Our goal is a minimum direct gap of 2.16 eV, within 0.10 eV, and the candidates are 10 crystals of three elements. Each is calculated separately with G0W0@r2SCAN using VASP. Before these calculations, the crystal structures had been relaxed with a different method, namely r2SCAN. Below, the candidates are listed together with their mean atomic mass, which is already known.

```
candidate              mean atomic mass (u)
Al2Ga3P5 (Imm2)                          42
Li2SnF6 (P321)                           27
Ga2AsP (Cm)                              61
HfInAu (half-Heusler)                   163
TiSi3O8 (Cmmm)                           22
GaAl3N4 (P-43m)                          26
Cd2PbSe3 (P3m1)                         111
LiInS2 (I-42d)                           46
BaPtS3 (P6_3/mmc)                        86
YCuO2 (P6_3/mmc)                         46
```

Since earlier results for crystals of three elements show that a higher mean atomic mass mostly goes with a smaller minimum direct gap, the mean atomic mass of each candidate serves as a guide in choosing which one to try.

1. The first candidate is Cd2PbSe3, and its minimum direct gap comes out as 1.85 eV.
2. Since the value lies below the target, we turn to a crystal with a lower mean atomic mass, namely BaPtS3 with 86 u, and obtain 2.01 eV.
3. A linear estimate from the last two results places the target at a mean atomic mass of roughly 63 u. Among those left, Ga2AsP, with 61 u, is nearest, and its result is 2.16 eV.

With that, the search is over, since this crystal matches the target within the tolerance after three runs.